**Finding the biaxial strain in the (001) plane that gives W7Mo (C2/m) a chosen volume per atom**

Using r2SCAN in the unnamed plane-wave code, we look for the biaxial strain in the (001) plane at which W7Mo (C2/m) has a volume per atom of 15.4 Å³, give or take 0.1 Å³. The workflow can run calculations only at -2.4, -1.2, 0, +1.2 and +2.4 %.

A first run at +1.2 % yields 16.1 Å³.

The next run uses 0 %. It was chosen because the value so far is too high and because stretching a crystal usually gives it more volume. The result is 15.9 Å³.

From a straight line through the last two points, the target should lie near −3.0 %. The nearest setting we can use is −2.4 %, and it gives 15.4 Å³.

Since this is close enough to 15.4 Å³, within the tolerance, no further runs are needed. The search took three runs in total.